At what pressure does the Fermi velocity of Fe2NiSi (F-43m) come to 2.734 ×10⁵ m/s, within 0.006 ×10⁵ m/s? This is settled by calculations with VASP using PBEsol. Because runs can be performed only at 0, 5, 10, 15 and 20 GPa, the discussion that follows is confined to these settings.

A calculation at 0 GPa provides the starting value of 2.773 ×10⁵ m/s.

A value that is too high at the very end of the range leaves only the settings on one side to be tried, and the search accordingly moved to 5 GPa, where the result was 2.735 ×10⁵ m/s.

This lies within the tolerance, and the search ended there.